Step by step: matching a target ionisation energy among films with (110) faces

The task is to pick, from 12 films with (110) faces, a crystal whose ionisation energy is 5.77 eV, give or take 0.09 eV. Each candidate is calculated in turn with LAK, using VASP. The crystal structures used here were relaxed beforehand with a different method, r2SCAN. The table below lists the band gap of each candidate, known from earlier calculations.

```
candidate	crystal structure	film	band gap (eV)
InSb(110)	zinc blende	13.8 Å	0.88
TaAlO4(110)	I4_1md	4.6 Å	4.41
TiCoBi(110)	half-Heusler	8.4 Å	0.41
NbN(110)	I4_1md	6.1 Å	0.35
Si2GeC(110)	I-42d	3.5 Å	0.94
CaC2(110)	I4/mmm	16.2 Å	1.94
ZnS(110)	zinc blende	15.4 Å	3.24
SnSeS(110)	Imma	5.3 Å	1.47
Ga2SeS(110)	Pmn2_1	10.4 Å	1.91
RbNaF2(110)	P4/mmm	13.2 Å	5.22
BAs(110)	zinc blende	15.2 Å	0.73
BSi2As(110)	I-42d	3.6 Å	0.45
```

Among films with (110) faces, a larger band gap mostly goes together with a higher ionisation energy, as earlier results show. This gives us a useful hint for choosing the next candidate.

We start with TiCoBi(110), whose ionisation energy comes out as 4.26 eV. Since the value is too low, a crystal with a larger band gap is chosen next. This is CaC2(110), with 1.94 eV, and it gives 5.25 eV. If we draw a straight line through the last two results, it reaches the target at a band gap of roughly 2.74 eV. The closest remaining candidate is ZnS(110) (3.24 eV), which gives 6.46 eV. Here the search stops without a result. If we follow the rule that guided it and look at the values gathered so far, the band gap we are after should be between 1.94 eV and 3.24 eV. No untried candidate sits inside those bounds. Of all the crystals we computed in three runs, CaC2(110) came closest, with a value of 5.25 eV.